# Finding the biaxial strain in the (100) plane that gives AgInTe2 (I-42d) a target density

Which biaxial strain in the (100) plane brings the density of AgInTe2 (I-42d) to 5.84 g/cm³ within 0.01 g/cm³? HSE06 runs in the unnamed code decide it. The settings are limited to -2.4, -1.6, -0.8 and 0 %.

Beginning at 0 %: 5.80 g/cm³.

The result so far is too low, and stretching a crystal usually lowers its density. -0.8 % is therefore next and gives 5.83 g/cm³. That meets the target of 5.84 g/cm³ within tolerance after two runs. Search complete.